Target: maximum atomic spin moment of TaFePb2O6 (P4/mmm) equal to 3.39 μB within 0.02 μB, varying biaxial strain in the (110) plane. Method OFR2, code VASP 6.6.1. Geometries come from an earlier relaxation with r2SCAN. There are no runs outside -3.6, -2.4, -1.2 and 0 %, so intermediate settings cannot be checked.

The initial calculation at 0 % gives 3.61 μB.

Too high at the extreme setting means the remaining settings are all on one side. The next run uses -2.4 % and returns 3.40 μB.

That is within the tolerance of the target, so the search stops here after two runs.